The search covers 11 crystals of space group I4mm, looking for one with a bulk modulus of 180 GPa, within 4 GPa. Each candidate is calculated separately with EAM in LAMMPS 22 Jul 2025. The table shows the volume per atom for every candidate, taken from earlier calculations.

```
candidate      volume per atom (Å³)
Fe2Co2Ni3Pt                   11.36
AgAu5Pt6                      16.01
CoPdPt                        13.57
Fe2Co2Pd3                     12.93
Ta2W2Mo                       16.57
Ti3Cu4W                       14.70
Fe2Co6Ni6PdPt                 11.48
CoNiPd                        12.47
Fe2Co2Ni3                     11.17
Au6Pt6WMo3                    16.53
Fe2CoNi2                      11.23
```

Earlier results for crystals of space group I4mm show that those with a larger volume per atom mostly have a higher bulk modulus. This guides the choice of the next candidate. Calculated first, CoNiPd yields a bulk modulus of 164 GPa. The result is too low. Aiming higher, we pick a candidate with a larger volume per atom, namely CoPdPt with 13.57 Å³, and obtain 238 GPa. A linear estimate from the last two results points to a volume per atom near 12.71 Å³. The closest remaining candidate is Fe2Co2Pd3, with 12.93 Å³, and its result is 179 GPa. This is the crystal the search was looking for, found after three runs.